We search 16 point defects in crystals that contain nitrogen for one with a defect formation energy of 0.41 eV. A deviation of up to 0.10 eV is accepted. Each candidate is calculated in turn with PET-OMAD-S in UPET. The outward shift of the neighbours of every candidate is known from earlier calculations. It is shown below.

```
candidate,crystal structure,defect,mean outward shift of neighbours (Å)
VWN2,Imm2,"N vacancy, cell of 31 atoms",0.00
TaNb3VN5,P3m1,"Nb vacancy (site 3 of 3), cell of 39 atoms",0.08
ScAlN2,C2/m,"N vacancy (next to 2 Al and 4 Sc), cell of 23 atoms",0.03
AlGa2N3,Cmc2_1,"Al-on-Ga antisite (site 2 of 2), cell of 24 atoms",-0.04
Hf2Ti3CN4,R-3m,"N vacancy (next to 6 Ti), cell of 39 atoms",0.08
HfTi3C2N2,Pmm2,"N vacancy (site 1 of 2), cell of 31 atoms",0.07
Si2GeN4,R3m,"N vacancy (site 1 of 4), cell of 27 atoms",0.02
NbMo2CN2,P-6m2,"Nb vacancy, cell of 23 atoms",0.08
Zr2Hf2N3,R3m,"Zr-on-Hf antisite (site 1 of 2), cell of 28 atoms",0.02
TiNbCN,C2/m,"N vacancy (next to 2 Nb and 4 Ti), cell of 31 atoms",0.06
ZrHfTiN3,P3m1,"Ti-on-Zr antisite, +1.5% biaxial strain in the (0001) plane, cell of 24 atoms",-0.06
Ti2CN,Pmmn,"C-on-N antisite, cell of 32 atoms",-0.01
NbN,WC type,"N vacancy, cell of 35 atoms",0.01
ZrTi4N5,C2/m,"Ti vacancy (site 1 of 2), cell of 29 atoms",0.08
HfTi3N4,R-3m,"Hf vacancy, cell of 31 atoms",0.05
ZrTiN2,R-3m,"N vacancy, cell of 27 atoms",0.08
```

Among point defects in crystals that contain nitrogen, a larger outward shift of the neighbours mostly goes with a higher defect formation energy. Earlier results show this. We use it to choose the next candidate.

The search begins with the N vacancy in ScAlN2, which gives 3.80 eV. This result is too high. A crystal with a smaller outward shift of the neighbours is tried next. That is the Ti-on-Zr antisite in ZrHfTiN3, with an outward shift of the neighbours of -0.06 Å. It gives 0.34 eV. This value is close enough to 0.41 eV. The search is complete after two runs.